The aim is to find the pressure that brings the lattice parameter a of Al2Ga2GeO8 (C2/m) to 11.6212 Å, within a tolerance of 0.0100 Å. The calculations are carried out with PET-OMAD-S in UPET 0.3.1. Only the settings 0, 1.5, 3 and 6 GPa were available for the calculations.

The series began at 0 GPa, with a result of 11.9058 Å. Since the value so far is too high and pressure usually shortens the lattice parameters, the search continued with 3 GPa. This run gave 11.7713 Å. A linear estimate from the last two results places the target near 6.3 GPa. The run at 6 GPa, the closest setting available, gave 11.6196 Å. This result falls within the accepted tolerance around the target of 11.6212 Å. No further setting was tested.